The question is this. At which pressure does the mean nearest-neighbour distance of AgBr (rock salt) reach 2.886 Å, within 0.006 Å? We answer it with calculations using PET-OMat-S in UPET 0.3.1. Not every setting can be computed. The runs are limited to 0, 1.5, 3 and 6 GPa.

A first calculation at 0 GPa gives 2.919 Å. Here the result is too high. Since pressure usually brings the atoms closer together, we can tell where to look rather than guess. The next run uses 1.5 GPa, and it yields 2.885 Å. This is within the tolerance of the target, so the search ends after two runs.